We search 10 films with (11-20) faces for one whose ionisation energy equals 5.28 eV within 0.04 eV. Each candidate in turn gets a calculation with PBEsol in GPAW. We know the band gap of each candidate from earlier calculations, and the table shows these values.

\begin{tabular}{lrrr}
\hline
candidate & crystal structure & film & band gap (eV) \\
\hline
Ca4Sb2Se(11-20) & P-6m2 & 7.4 Å & 0.68 \\
Al2TeC(11-20) & R3m & 9.0 Å & 0.43 \\
Y2ScAlO6(11-20) & R-3 & 8.2 Å & 3.70 \\
InP(11-20) & wurtzite & 8.3 Å & 1.52 \\
Al5Sb3P2(11-20) & – & 11 Å, P at the surface & 1.31 \\
B2PN(11-20) & P3m1 & 8.6 Å & 0.73 \\
Ga2CS(11-20) & R3m & 10.5 Å & 0.99 \\
Mg5Si5Sb2As8(11-20) & – & 10 Å, Sb at the surface & 0.31 \\
HfTeO(11-20) & P3m1 & 5.3 Å & 1.06 \\
CuH(11-20) & wurtzite & 4.2 Å & 0.82 \\
\hline
\end{tabular}

Earlier results for films with (11-20) faces show that those with a larger band gap mostly have a higher ionisation energy, and this guides the choice of the next candidate.

We begin with Al5Sb3P2(11-20) and obtain 5.39 eV.

This is too high, so the next candidate has a smaller band gap: HfTeO(11-20), with 1.06 eV. It gives 5.30 eV.

The crystal thus fulfils the condition, and the search ends after two runs.